## The work function of films with (10-10) faces and a search for a target value

The task: among 8 films with (10-10) faces, find one whose work function is 4.36 eV, within 0.01 eV. We run WC in SIESTA for one crystal at a time. The table below lists the mean nearest-neighbour distance for every candidate, taken from earlier calculations.

| candidate | crystal structure | film | mean nearest-neighbour distance (Å) |
|---|---|---|---|
| NiTe(10-10) | NiAs type | 3.4 Å | 2.5980 |
| MnBi(10-10) | NiAs type | 7.5 Å | 2.7717 |
| CuAuSn2(10-10) | P-3m1 | 11.0 Å | 2.6572 |
| AlAg5(10-10) | – | 7 Å, Al at the surface | 2.7402 |
| Ag(10-10) | – | 7 Å, Ag at the surface | 2.8439 |
| InAg5(10-10) | – | 7 Å, In at the surface | 2.8491 |
| ZrN(10-10) | NiAs type | 11.0 Å | 2.2420 |
| Ag5Au(10-10) | – | 7 Å, Au at the surface | 2.8451 |

We can lean on earlier results for films with (10-10) faces. In those, crystals with a larger mean nearest-neighbour distance mostly had a larger work function. The choice follows this trend.

The first candidate is ZrN(10-10). Its work function comes out as 2.62 eV. That is too low. So next we pick a crystal with a larger mean nearest-neighbour distance: MnBi(10-10), at 2.7717 Å. It gives 4.36 eV. This is the crystal we were looking for.